Finding the strain along [0001] under uniaxial stress at which Co3Ni3Pt (R3m) reaches a target uniaxial stress

At which strain along [0001] under uniaxial stress does the uniaxial stress of Co3Ni3Pt (R3m) come to 3.6 GPa, within 0.7 GPa? This was determined from PBEsol calculations in VASP 6.6.1. Within this study, runs can be made at -2, -1, +1 and +2 % and at no other setting.

Starting from +2 %, we obtain 6.9 GPa. At this stage the result was too high. It is known that more stretching needs more tensile stress, so +1 % was chosen next, giving 3.6 GPa. This lies within the tolerance, and the search for 3.6 GPa ended after two runs.